This section searches 10 crystals of space group Cm for a formation energy of -0.5805 eV/atom, with a tolerance of 0.0400 eV/atom. We compute the formation energy of one candidate after another with MACE-MPA-0 in MACE 0.3.16. The table below lists the volume per atom for every candidate, taken from earlier calculations.

```
candidate,volume per atom (Å³)
ZrTiSnPb3O9,14.5
AlGa2In2Sb5,32.2
Mg2InAgSe4,28.1
Al3Ga4P3N4,14.7
In5BP3N3,18.4
Cd5PbSe4S2,30.4
In4Se2SBr,30.8
Sc3Al3In2N8,10.8
Al4GaInN6,11.6
TaNb2CoRu8,14.7
```

The choice of candidates draws on earlier results for crystals of space group Cm: within this group, a higher formation energy mostly accompanies a larger volume per atom. A first calculation, for Mg2InAgSe4, returns -0.8265 eV/atom. Since the result falls short of the target, the next candidate has a larger volume per atom. We take In4Se2SBr (30.8 Å³) and find -0.4516 eV/atom. A straight line through the last two results puts the target at a volume per atom of about 29.9 Å³. Among the remaining candidates, Cd5PbSe4S2 comes nearest (30.4 Å³), and it gives -0.5785 eV/atom. The crystal therefore satisfies the condition, and the search stops here.